### Biaxial strain in the (0001) plane and the volume per atom of SiSnC2 (P3m1)

For SiSnC2 (P3m1), the biaxial strain in the (0001) plane is varied until the volume per atom lies within 0.02 Å³ of 13.16 Å³. The volume per atom at each setting is calculated with PET-OMat-S in UPET. Runs are available only at -1.5, -1, -0.5 and 0 %.

Run 1 at 0 %: 13.40 Å³. The current value is too high, and stretching a crystal usually gives it more volume. This points to -0.5 % as the next setting. It gives 13.28 Å³. From the last two runs, a straight line places the target at roughly -1.00 %, so the nearest available setting, -1 %, is run next and gives 13.16 Å³. This is within the tolerance, and the search ends.